Picking one of the crystals of space group Cm that contain selenium by its formation energy

We want to find, among 14 crystals of space group Cm that contain selenium, one with a formation energy of -0.211 eV/atom, give or take 0.010 eV/atom. I calculate the formation energy with PET-OMat-S+D3(BJ) in UPET for one candidate after the other. Earlier calculations give the mean nearest-neighbour distance for every candidate, as follows:

| candidate | mean nearest-neighbour distance (Å) |
|---|---|
| Bi6Te3Se4S2 | 2.90 |
| BiSb5Te6Se3 | 2.98 |
| TiPtSnSe6 | 2.56 |
| In2Bi2Te3Se3 | 2.79 |
| ZnAlCuSe3 | 2.39 |
| ZnInCuSe3 | 2.44 |
| GaInSeS | 2.45 |
| WMo3Se2S6 | 2.42 |
| Bi2Sb2TeSe3S2 | 2.79 |
| PtSn2Se4S2 | 2.55 |
| ZnGaCuSe3 | 2.40 |
| Cd5SnSeS5 | 2.56 |
| Cd5PbTeSe2S3 | 2.61 |
| In4Bi2Te8Se | 2.93 |

Earlier results for crystals of space group Cm that contain selenium show that those with a larger mean nearest-neighbour distance mostly have a higher formation energy, so I used that to guide the choice. Starting with ZnGaCuSe3, the result was -0.489 eV/atom. Since the result is below the target, I moved to a larger mean nearest-neighbour distance and took In2Bi2Te3Se3 (2.79 Å), which gave -0.240 eV/atom. That is too low, so the next candidate has a larger mean nearest-neighbour distance: In4Bi2Te8Se, with 2.93 Å. It gave -0.254 eV/atom. The result for In4Bi2Te8Se did not follow the rule of thumb and moved away from the target. The mean nearest-neighbour distance is clearly not the only thing that matters, so I kept going. Since the result is below the target, I moved to a larger mean nearest-neighbour distance and took BiSb5Te6Se3 (2.98 Å), which gave -0.216 eV/atom. That matches the target of -0.211 eV/atom within the tolerance, so this is the crystal I was looking for. It took four runs to find it.